# Computational screening of films that contain molybdenum by density of states near the Fermi level

Among 11 films that contain molybdenum, we search for one with a density of states near the Fermi level of 0.557 states/eV per atom within 0.030 states/eV per atom. Candidates are computed one by one using PBEsol in the unnamed code.

Earlier calculations give the mean nearest-neighbour distance of each candidate, as listed below.

| candidate | crystal structure | film | mean nearest-neighbour distance (Å) |
|---|---|---|---|
| Nb4WMo5(110) | P4/mmm | 6.8 Å | 2.700 |
| Ta5CoMo4(110) | P4/mmm | 9.0 Å | 2.644 |
| MoSiGe(110) | I4mm | 4.6 Å | 2.512 |
| Ta3WMo2(110) | P4/mmm | 4.5 Å | 2.644 |
| Mo6C5(110) | C2/m | 8.8 Å | 2.004 |
| Ta3WMo(100) | – | 7 Å, Mo at the surface | 2.636 |
| WMo(010) | Imma | 8.9 Å | 2.652 |
| ZrMoN2(11-20) | P-6m2 | 4.5 Å | 2.039 |
| W2MoSi6(100) | C2/m | 11.7 Å | 2.548 |
| WMoSi4(100) | C2/m | 15.6 Å | 2.558 |
| Mn2CrMoAs4(010) | – | 12 Å, Mo at the surface | 2.367 |

The choice of candidates relies on a trend from earlier results for films that contain molybdenum: a larger mean nearest-neighbour distance mostly goes with a higher density of states near the Fermi level. We begin with Ta3WMo(100), obtaining 0.965 states/eV per atom. A smaller mean nearest-neighbour distance is needed, and Mn2CrMoAs4(010) (2.367 Å) is calculated next, returning 0.780 states/eV per atom. Following a straight line through the last two results points to a mean nearest-neighbour distance of roughly 2.043 Å. The nearest candidate, ZrMoN2(11-20) with 2.039 Å, gives 0.629 states/eV per atom. Next is Mo6C5(110), whose mean nearest-neighbour distance of 2.004 Å is smaller. Its result is 0.462 states/eV per atom. Combining the completed calculations with the search criterion places the mean nearest-neighbour distance of the sought crystal between 2.004 Å and 2.039 Å. None of the untested candidates lies within this window. Among the crystals computed so far, ZrMoN2(11-20) came closest, with 0.629 states/eV per atom.